Finding a crystal with a chosen maximum zone-centre phonon frequency without LO shift among crystals that contain copper

Target: maximum zone-centre phonon frequency without LO shift of 241.3 cm⁻¹ ± 20.0 cm⁻¹ among 10 crystals that contain copper. Candidates are calculated one by one with PBE+D3(BJ) in the unnamed code.

Known mean atomic mass of each candidate:

| candidate | structure | mean atomic mass (u) |
|---|---|---|
| CuS | P4/nmm | 48 |
| InCuBr4 | P2/m | 83 |
| InCuCl4 | P2/m | 53 |
| Cu2WP2Cl2 | Fmm2 | 63 |
| CuSbCl4 | P2/m | 55 |
| KCuH2O2 | C2 | 23 |
| AlCuS2 | R-3m | 39 |
| AlCuO2 | R-3m | 31 |
| Cu2TeS | P4mm | 72 |
| YCuCl4 | P2/m | 49 |

The choice of candidates follows a trend seen earlier for crystals that contain copper. Those with a higher mean atomic mass mostly have a lower maximum zone-centre phonon frequency without LO shift. First candidate: YCuCl4, maximum zone-centre phonon frequency without LO shift 274.4 cm⁻¹. Above target. Next is InCuCl4, with a higher mean atomic mass of 53 u: 281.2 cm⁻¹. The rule of thumb fails for InCuCl4: its result moved away from the target. So mean atomic mass is not the only factor. The search goes on. To bring the value down, CuSbCl4 is chosen for its higher mean atomic mass (55 u). Result: 250.4 cm⁻¹. That is within the tolerance around the target of 241.3 cm⁻¹, so this crystal is the answer. The search took three runs.